Search for the biaxial strain in the (100) plane that gives InCu3Ag2Sn2 (Pm) the wanted in-plane stress

At which biaxial strain in the (100) plane does the in-plane stress of InCu3Ag2Sn2 (Pm) reach 1.589 GPa, within 0.200 GPa? This was determined with PBE calculations in VASP. Runs are restricted to -2, -1, +1 and +2 %.

Starting at -2 %, the calculation yields -1.558 GPa. Given that more stretching needs more tensile stress, and that the value so far is too low, the next setting is +1 %. It gives 0.880 GPa. A linear estimate from the last two points puts the target near +1.9 %, so the next run is at +2 %, the closest available setting. It yields 1.645 GPa. That is close enough to 1.589 GPa, and the search concludes after three runs.